The question is which of 12 crystals that contain lithium has a formation energy of −1.99 eV/atom, within 0.10 eV/atom. The formation energy is calculated for one candidate at a time with PBE in SIESTA.

The table below lists one value per candidate. That value is the volume per atom, taken from earlier calculations.

\begin{tabular}{lrr}
\hline
candidate & structure & volume per atom (Å³) \\
\hline
Ba2Ca2LiMg3Zn4 & Pm & 25.60 \\
Li2TiCu2S4 & I-42m & 18.80 \\
Li4WO4 & I4/m & 10.73 \\
LiMgSn & P6\_3/mmc & 22.55 \\
Li2TiCu2S4 & Cm & 19.22 \\
Cs2NaLiH4O4 & Cm & 17.58 \\
Li6AsPO8 & Pm & 10.60 \\
LiTaO3 & Pnma & 10.67 \\
LiNbO3 & R-3 & 11.52 \\
LiIr & WC type & 13.39 \\
LiRuN & P6\_3mc & 12.83 \\
Li3IrN & Pm-3m & 11.37 \\
\hline
\end{tabular}

Among crystals that contain lithium, a larger volume per atom mostly goes with a higher formation energy. This rule comes from earlier results. It is used to pick the next candidate. The calculation for Li2TiCu2S4 (I-42m) comes first. Its formation energy is −0.93 eV/atom. The target is lower. Hence LiIr is tried, whose volume per atom is smaller at 13.39 Å³. Its value is −0.21 eV/atom. The result for LiIr moved away from the target. This runs against the rule of thumb. So the volume per atom is not all that counts. The search goes on. Since we are above the target, we choose a crystal with a smaller volume per atom. Li6AsPO8, at 10.60 Å³, gives −2.10 eV/atom. The last two results, joined by a straight line, suggest a volume per atom of about 10.76 Å³. Among those left, Li4WO4 (10.73 Å³) is closest, and it gives −1.98 eV/atom. This crystal meets the target of −1.99 eV/atom. The search ends here.